**Target band gap of HfSeS (C2/m): scan over number of layers**

This search looked for the number of layers at which HfSeS (C2/m) had a band gap of 0.95 eV, within 0.01 eV. All runs used r2SCAN+D3(BJ) in GPAW 26.7.0. Runs could be carried out only at 1, 2, 3 and 5 layers.

At 2 layers, the first calculation gave 0.97 eV.
The value was above the target. Since a single run gave no direction, we tried 5 layers next, which gave 0.92 eV.
The results at 2 layers and 5 layers bracketed the target. A run at 3 layers, in between, gave 0.95 eV.
This met the requirement, and no further runs were made.